This search looks for the pressure that gives CaAl2 (cubic Laves) a lattice parameter a of 7.993 Å. The tolerance is 0.005 Å. Each run uses CHGNet 0.3.0 in the chgnet package. The search is limited to 0, 0.5, 1 and 2 GPa. Runs cannot be made at any other setting.

A first calculation at 0 GPa gives 8.009 Å.

The value so far is too high. It is known that pressure usually shortens the lattice parameters. The next setting is therefore 0.5 GPa. It gives 7.984 Å.

The search ends without a match. The results for 0 GPa and 0.5 GPa bracket 7.993 Å. No setting lies between them. Neither is close enough. The best is 0.5 GPa, which gives 7.984 Å. A line through both results crosses the target near 0.32 GPa.